## Worked example: finding the thickness of a film with (100) faces at which Rb2S3 (Cmc2_1) reaches a chosen mean nearest-neighbour distance

In this exercise we ask at which thickness of a film with (100) faces the mean nearest-neighbour distance of Rb2S3 (Cmc2_1) reaches 2.546 Å, within 0.002 Å. We answer it with PET-OMAD-S calculations in UPET. Only the settings 3.7, 7.4, 11 and 14.7 Å are open to us, so we work with these.

Our first try is at 11 Å, and it comes out at 2.551 Å. We are above the target and need a second point to find the direction. At 14.7 Å, the result is 2.554 Å.

The last step went the wrong way, so we try 3.7 Å, on the other side. This gives 2.504 Å. Since the target falls between the runs at 3.7 Å and 11 Å, the next setting is 7.4 Å, in between. The result is 2.547 Å. That is close enough to the target of 2.546 Å, and we can stop.